## Which of the crystals of space group P4/nmm has the density of states near the Fermi level we want

We're looking through 11 crystals of space group P4/nmm for a density of states near the Fermi level of 0.88 states/eV per atom, with a tolerance of 0.02 states/eV per atom. The density of states near the Fermi level of each candidate is calculated with SOGGA in VASP 6.6.1 as we go.

For every candidate, we already know the mean atomic mass, listed here:

```
candidate  mean atomic mass (u)
TiVN                       37.6
TiCu                       55.7
CdHgO2                     86.2
AgPt                      151.5
ScHfSb                    115.1
TiVAs                      57.9
ScHfAl                     83.5
CdCoO2                     50.8
PtRh                      149.0
ScHfSn                    114.1
TiVC                       36.9
```

So for crystals of space group P4/nmm, earlier results say the mean atomic mass and the density of states near the Fermi level mostly rise together. A higher mean atomic mass tends to mean a higher density of states near the Fermi level, and we pick on that basis.

The first candidate is PtRh, and it gives 1.61 states/eV per atom. The value is too high. A crystal with a lower mean atomic mass is taken next, TiCu (55.7 u), and gives 0.60 states/eV per atom. Taking a straight line through the last two results, the target lands at a mean atomic mass near 81.6 u, so we try ScHfAl, at 83.5 u, and get 0.89 states/eV per atom. This is the crystal that meets 0.88 states/eV per atom, and we stop.